**Finding a crystal with a target mean nearest-neighbour distance among crystals that contain oxygen**

The task is to pick out, from 12 crystals that contain oxygen, one that has a mean nearest-neighbour distance of 1.9853 Å within 0.0100 Å. We calculate the mean nearest-neighbour distance for a single candidate at a time with optB88-vdW, run in SIESTA.

The table below gives the mean atomic mass of each candidate, a value we already know before the search begins.

```
candidate,mean atomic mass (u)
TiPbCO (P3m1),71
TiWO5 (I4mm),45
YAlO3 (Pnma),33
MgTiO3 (C2/c),24
Ba2TiPbO6 (P4mm),63
Mg3ZnO4 (Cmmm),25
LiAlO2 (R3m),16
LaIO (P4/nmm),94
BaTiO3 (R3m),47
Mg5ZnO6 (P31m),24
MgZn5O6 (P31m),37
Li2BeSiO4 (Pc),14
```

For crystals that contain oxygen, earlier results suggest that a higher mean atomic mass usually goes together with a larger mean nearest-neighbour distance. This gives us a useful hint about which candidate to try next. We begin with BaTiO3, whose mean nearest-neighbour distance comes out as 2.0737 Å. Since the result is too high, the next candidate should have a lower mean atomic mass. MgZn5O6, at 37 u, gives 1.9886 Å. That is close enough to 1.9853 Å, which makes this crystal the one we wanted. We needed two runs to find it.